## Tuning SiO2 (P6_3/mmc) to a set volume per atom through the pressure

Question: at which pressure does the volume per atom of SiO2 (P6_3/mmc) reach 16.671 Å³, within 0.030 Å³? Calculations with r2SCAN in VASP 6.6.1 answer it. Runs are available only at 0, 2, 4 and 6 GPa.

Starting at 0 GPa gives 16.899 Å³. The value so far is too high. Since pressure lowers the volume per atom, the next setting is 2 GPa. It gives 16.691 Å³. That is close enough to 16.671 Å³. Search done after two runs.